## Searching crystals that contain cadmium for a target band gap

Looking among 11 crystals that contain cadmium for a band gap of 1.951 eV within 0.060 eV. Band gap is calculated for one candidate at a time, with r2SCAN in VASP. Structures were relaxed beforehand with PBEsol.

Each candidate with its known mean atomic mass:

```
candidate             mean atomic mass (u)
CdAgAsO4 (Cmcm)                       51.3
CdSn2Pb3TeSe5 (Cmmm)                 124.5
Cd2SeS (Cm)                           84.0
MgSc4CdSe8 (F-43m)                    67.7
CdCu2GeSe4 (I-42m)                    78.5
Mg3CdI2N2 (Cmm2)                      58.4
Cd3Ni4Ge3 (P2/m)                      79.0
CdGeH2O4 (Pm)                         31.4
CdHgS2 (Cm)                           94.3
Cd3BiP (Cmme)                        115.4
MgZnCdO3 (Cm)                         41.7
```

For crystals that contain cadmium, earlier results link a higher mean atomic mass mostly to a smaller band gap, which guides the next choice. Start with Mg3CdI2N2. Its band gap is 1.392 eV. The result is too low, so CdGeH2O4 follows, its mean atomic mass lower at 31.4 u. Result 1.980 eV. This crystal meets the target of 1.951 eV within tolerance. Search ends.